# Strain along [001] under uniaxial stress as a control on the mean nearest-neighbour distance of YSc2InN4 (I-4m2)

The aim here is to find the strain along [001] under uniaxial stress at which YSc2InN4 (I-4m2) attains a mean nearest-neighbour distance of 2.2276 Å, to within 0.0020 Å. The mean nearest-neighbour distance is computed with PBEsol in VASP. Calculations are available only at the following settings: -3, -2, -1 and 0 %.

The first run, at -3 %, gives 2.1997 Å.

The current value is too low, and the physics offers a clear guide here: stretching a crystal usually moves its atoms apart. Following this, the search turns to -2 %, where the value is 2.2153 Å.

A linear estimate from the last two results places the target near -1.2 %. We therefore run at -1 %, the closest available setting, and obtain 2.2279 Å.

With the result now inside the tolerance, the search ends. It required three runs in all.